Calculations with PBE in CP2K were used to find which of 13 crystals of two elements has a maximum atomic spin moment of 2.0 μB, within 0.1 μB. We calculated one candidate at a time. The following table reports, for each candidate, the density of states near the Fermi level obtained in earlier calculations.

```
candidate    structure  DOS within 0.2 eV of the Fermi level (states/eV per atom)
Ni2Rh        CdI2 type                                                      1.455
NiPd         CsCl type                                                      1.333
TaCo           WC type                                                      1.288
CoO          rock salt                                                      1.902
FeSi2         fluorite                                                      0.835
TiS        zinc blende                                                      1.326
VAl2            I4/mmm                                                      0.880
FePd              C2/m                                                      0.684
FePt2            P-3m1                                                      0.748
Fe4As            P-43m                                                      1.057
MnS          rock salt                                                      0.383
FePd           WC type                                                      0.995
CrSi2         fluorite                                                      0.536
```

For crystals of two elements, earlier results indicate that the maximum atomic spin moment is mostly smaller where the density of states near the Fermi level is higher. The choice of candidates follows this trend. The first candidate was FePd (WC type), with a maximum atomic spin moment of 3.0 μB. To lower the result, the next candidate needed a higher density of states near the Fermi level. TaCo, with 1.288 states/eV per atom, gave 0.9 μB. A straight line through the last two results puts the target at a density of states near the Fermi level of about 1.135 states/eV per atom. Of the remaining candidates, Fe4As comes nearest, at 1.057 states/eV per atom, and it gave 2.5 μB. The search ended without a match. Given the results so far and the rule that guided the search, the wanted crystal should have a density of states near the Fermi level between 1.057 states/eV per atom and 1.288 states/eV per atom. None of the untried candidates falls within this interval. The closest result was that of Fe4As, at 2.5 μB.